The question here is which of 15 crystals that contain indium has an effective electron mass of 0.087 mₑ, to within 0.010 mₑ. We calculate the effective electron mass for one candidate at a time with PBEsol in VASP 6.6.1.

From previous calculations, the band gap of each candidate is as follows.

```
candidate     structure  band gap (eV)
ScGaIn2O6         P-3m1            1.7
Sc2GaInO6         P-6m2            2.3
YSc3AlInN6         Pmm2            0.7
Sc2In4O9             Cm            1.8
Y3Sc2InN6            Pm            0.5
AlInHgTe4           I-4            0.9
Al5Ga2InN8           Cm            2.7
Sc3InN4          P2_1/m            0.8
Ba2YInSe5        Cmc2_1            1.1
Y3Sc2In3O12          R3            3.0
AlIn7AsP7            Pm            0.6
Al2InP2N          I-4m2            0.3
KInSe2           I4/mcm            1.7
Al2InSi3C3N3       P31m            2.9
YInO3              P3m1            2.0
```

For crystals that contain indium, previous results suggest that the effective electron mass is usually larger when the band gap is larger. This steers the search. A first calculation, for Ba2YInSe5, yields an effective electron mass of 0.196 mₑ. Too high, then, so we look for a smaller band gap and pick Al2InP2N (0.3 eV). The result is 0.081 mₑ. That matches the target of 0.087 mₑ, and the search stops after two runs.